I ask which of 10 crystals of space group Cm has an effective electron mass of 0.51 mₑ, within 0.02 mₑ, and calculate the effective electron mass for one candidate at a time with PBEsol in VASP 6.6.1. From earlier calculations, the candidates have the band gaps shown here.

| candidate | band gap (eV) |
|---|---|
| Ta2NbAsO10 | 2.3 |
| MgCd5TeSe5 | 0.6 |
| LaY5Al2O12 | 4.3 |
| Ca4TeSe3 | 2.5 |
| Zr2SiGe3N8 | 1.1 |
| NbSb3O10 | 1.3 |
| HfCd2SnO6 | 1.4 |
| Ga5As4P | 0.7 |
| Mg5PbTe2Se4 | 1.8 |
| La3Al3N2O6 | 2.4 |

I choose candidates with the help of earlier results for crystals of space group Cm: in these, the band gap and the effective electron mass mostly rise together, so a larger band gap points to a larger effective electron mass.

Beginning with La3Al3N2O6, I get 0.46 mₑ.

Too low. I therefore pick Ca4TeSe3, whose band gap is larger at 2.5 eV, and obtain 0.30 mₑ.

This goes against the rule: Ca4TeSe3 lies further from the target than before. So band gap alone does not settle the matter, and I continue. To bring the value up I take LaY5Al2O12, whose band gap of 4.3 eV is larger. It yields 0.50 mₑ.

So this is the crystal the search was meant to find.